The question is which biaxial strain in the (001) plane brings the strain normal to the plane of Sr3ZrHf2O9 (P4/mmm) to 1.357 %, within 0.100 %. Each run uses PET-MAD-S 1.6 in UPET. Runs can be made at -3, -1.5, +1.5 and +3 % and at no other settings.

The search starts at +3 % and gets -1.135 %. The current value is too low. As a crystal that is stretched in a plane usually gets thinner across it, the search steps to -1.5 % and obtains 0.646 %. A linear estimate from the last two runs puts the target near -3.3 %. The closest setting, -3 %, yields 1.370 %. The result lies within tolerance, and the search is complete after three runs.